For a set of 13 crystals of space group P-43m, a candidate with a density of 6.917 g/cm³, within 0.200 g/cm³, was sought. The calculations were performed with UPET and PET-OMAD-S, one candidate at a time.

The mean atomic mass of each candidate, which is already known, is listed in the following table.

| candidate | mean atomic mass (u) |
|---|---|
| Y3ZnTlP4 | 73.37 |
| K7NaSe4 | 51.05 |
| Cd3HgSe4 | 106.71 |
| B4PN3 | 14.53 |
| AlGa3Bi4 | 134.01 |
| Cd3HgTe4 | 131.03 |
| MgZn3Te4 | 91.36 |
| Al3BAs4 | 48.93 |
| VCu3S4 | 46.23 |
| Mg4Ag3AuSb4 | 92.07 |
| Cd3HgS4 | 83.26 |
| K3Na5S4 | 30.04 |
| Si3Sn5 | 84.73 |

Earlier results for crystals of space group P-43m show that those with a higher mean atomic mass mostly have a higher density. This trend was used to guide the choice of candidates.

A value of 6.334 g/cm³ was obtained for the first candidate, Cd3HgTe4. A crystal with a higher mean atomic mass was required, since the result was too low. For AlGa3Bi4, with 134.01 u, the calculation yielded 7.000 g/cm³. This crystal matches the target of 6.917 g/cm³ within the tolerance and was accordingly taken as the result of the search.